# Finding the biaxial strain in the (001) plane that gives KMgH3 (cubic perovskite) the band gap we want

This example shows how to search for the biaxial strain in the (001) plane that brings the band gap of KMgH3 (cubic perovskite) to 2.335 eV, within 0.005 eV. Each run is a PBEsol calculation in VASP. Only the following settings are available for the runs: -0.75, 0, +0.75 and +1.5 %.

We begin at 0 %, which gives 2.371 eV. This is above the target. To see which way to move, we need a second run, so we try +1.5 % and get 2.297 eV. Fitting a straight line to the last two runs puts the target at about +0.73 %. Running at the nearest available setting, +0.75 %, we obtain 2.333 eV. The result is close enough to the target value of 2.335 eV, so no further runs are needed.

The table below lists every run described above, in the order in which they were carried out.

```
strain (%)  band gap (eV)
0                   2.371
1.5                 2.297
0.75                2.333
```